# Screening films with (100) faces by ionisation energy

Which of 17 films with (100) faces has an ionisation energy of 5.111 eV, within 0.090 eV? To find out, I calculated the ionisation energy of the candidates one at a time with PBEsol in VASP. The following table gives the mean nearest-neighbour distance of the candidates, taken from earlier calculations.

| candidate | crystal structure | film | mean nearest-neighbour distance (Å) |
|---|---|---|---|
| ZnSiN2(100) | Pna2_1 | 7.9 Å | 1.7472 |
| NaInTeSe(100) | C2/m | 4.0 Å | 2.7882 |
| Zn2TeSe(100) | Pmn2_1 | 8.3 Å | 2.4459 |
| SnSiO4(100) | Pmn2_1 | 8.9 Å | 1.8128 |
| Al3Sb2P(100) | Imm2 | 6.3 Å | 2.4588 |
| LiBiTeSe(100) | Pmn2_1 | 6.7 Å | 2.7759 |
| Hf3Se2O4(100) | – | 8 Å, Se at the surface | 2.1393 |
| Al2GaAs2P(100) | Imm2 | 7.9 Å | 2.3905 |
| HfVO4(100) | Cmmm | 6.5 Å | 1.8724 |
| KCuS2(100) | Cmcm | 5.4 Å | 2.3878 |
| Ag2Se(100) | P2_12_12_1 | 6.7 Å | 2.6061 |
| Ga2In3P5(100) | C2 | 9.0 Å | 2.4226 |
| BeO(100) | P4_2/mnm | 11.5 Å | 1.5834 |
| Al2BAsP2(100) | Imm2 | 7.3 Å | 2.1025 |
| SnO2(100) | – | 12 Å, O at the surface | 2.0446 |
| Al2Ga2InAs5(100) | I-4m2 | 6.1 Å | 2.4760 |
| Ba2ZrS4(100) | I4/mmm | 9.9 Å | 2.6492 |

To choose the next candidate, I relied on earlier results for films with (100) faces: those with a larger mean nearest-neighbour distance mostly show a lower ionisation energy.

1. Starting with Ba2ZrS4(100), I obtained an ionisation energy of 4.596 eV.
2. Since this falls short of the target, I turned to a crystal with a smaller mean nearest-neighbour distance, namely Al3Sb2P(100) (2.4588 Å), and obtained 5.187 eV.

This crystal is therefore the one sought, found after two runs.